We calculate the formation energy of 11 crystals of space group Cm that contain phosphorus one by one with PBE+D3 in CP2K 2026.2 until one reaches −0.18 eV/atom within 0.01 eV/atom. The candidates and their mean nearest-neighbour distances, known from earlier calculations, appear in the table.

```
candidate,mean nearest-neighbour distance (Å)
Al4Sb3P,2.5288
In2AsP,2.5920
GaIn4Sb3AsP,2.6234
Al7InSb4As2P2,2.4987
Al2GaInSb2AsP,2.5097
AlGa6InAs6P2,2.4419
Al2GaAs2P,2.4093
Al3AsP2,2.3872
Al5InAs2P4,2.4099
Al4As3P,2.4197
Al2SbAs2P,2.4461
```

For crystals of space group Cm that contain phosphorus, earlier results show that the formation energy mostly rises with the mean nearest-neighbour distance, with a larger mean nearest-neighbour distance giving a higher formation energy. This steers the search.

The search begins with Al5InAs2P4. Its formation energy is −0.52 eV/atom. The last value lies below the target, so the next candidate needs a larger mean nearest-neighbour distance. We choose In2AsP (2.5920 Å), which gives −0.23 eV/atom. A linear estimate from the last two results suggests a mean nearest-neighbour distance of roughly 2.6234 Å. The closest remaining candidate is GaIn4Sb3AsP, with 2.6234 Å, whose calculation yielded −0.18 eV/atom. This crystal is the one the search looks for, so it ends here.